## Volume per atom of SiC (wurtzite) as a function of strain along [1-100] under uniaxial stress

The strain along [1-100] under uniaxial stress required for SiC (wurtzite) to have a volume per atom of 10.541 Å³, within a tolerance of 0.020 Å³, is found through a series of PBEsol+D3 calculations in SIESTA. Calculations are available only at the settings -1.2, 0, +1.2 and +2.4 %.

A first calculation at 0 % yields 10.393 Å³. It is known that stretching a crystal usually gives it more volume. As the result so far is too low, the search moves to +2.4 %, where the value is 10.573 Å³. The target lies between the results at 0 % and +2.4 %, so the next run is made at +1.2 %, between them. It gives 10.482 Å³. The search ends without a setting that satisfies the tolerance. The results for +1.2 % and +2.4 %, adjacent among the available settings, bracket the target of 10.541 Å³ without falling within the tolerance of it. The closest result is 10.573 Å³, obtained with +2.4 %. A straight line between the two results meets the target near +2.0 %.